### The biaxial strain in the (0001) plane required for a given band gap of AlGa2N3 (P3m1)

This entry determines the biaxial strain in the (0001) plane at which AlGa2N3 (P3m1) attains a band gap of 2.937 eV, within a tolerance of 0.020 eV. The calculations use r2SCAN and were run in GPAW. Structural relaxation preceded these calculations and was carried out with PBEsol. Only the settings 0, +1, +2 and +3 % are accessible to calculation.

Starting at +3 %, one obtains 2.494 eV. A value that is too low at the extreme setting used first confines the search to one side. Accordingly, the next run is made at +1 % and gives 2.883 eV. Although the change moved toward the target, it fell short, so the search proceeds further, to 0 %. The result there is 2.969 eV. The search ends without a setting that satisfies the tolerance. The closest result, 2.969 eV, belongs to 0 %. The target of 2.937 eV lies between the results for 0 % and +1 %, and a straight line between them meets it at about +0.4 %.